The search looks among 12 crystals that contain nitrogen for one with a band gap of 2.04 eV ± 0.08 eV. Candidates are calculated one by one with PBE+D3(BJ) in GPAW 26.7.0. Earlier calculations give the formation energy of each candidate, listed below.

```
candidate,formation energy (eV/atom)
Ti3SnN4Cl4 (Cmm2),-1.227
GaN (wurtzite),-0.495
InB3AsN3 (Pmm2),-0.133
TaBrN (P3m1),-0.498
B7SbN8 (Cm),-0.880
HfTiN2Cl2 (P2_1/m),-1.741
TiIN (Pmmn),-1.328
B4SbN3 (Imm2),0.146
ZrHf3N4Cl4 (Cm),-1.944
CaScH2N (P-6m2),-0.501
HfNCl (Pmmn),-1.905
Zr2BrN2Cl (Pmm2),-1.845
```

Earlier results show a trend for crystals that contain nitrogen. Those whose formation energy is higher mostly have a smaller band gap, and this guides the selection.

We start with InB3AsN3: 0.00 eV. Too low. Next is Zr2BrN2Cl, whose formation energy is lower at -1.845 eV/atom. Result: 1.83 eV. That is too low, so a crystal with a lower formation energy comes next: ZrHf3N4Cl4, with a formation energy of -1.944 eV/atom. It gives 2.04 eV. ZrHf3N4Cl4 meets the target with 2.04 eV, after three runs.